The question here is which biaxial strain in the (001) plane gives ReWSe2S2 (Pm) a density of 8.58 g/cm³, within 0.03 g/cm³. It is answered by a series of PBE+D3(BJ) calculations in VASP. Calculations are available only at the settings 0, +1.5, +3 and +4.5 %.

At +1.5 %, the first calculation yields 8.74 g/cm³. It is established that stretching a crystal usually lowers its density. Since the value so far is too high, the search moved to +3 %, where the calculation gave 8.56 g/cm³. That result is within the tolerance, and the search is complete after two runs.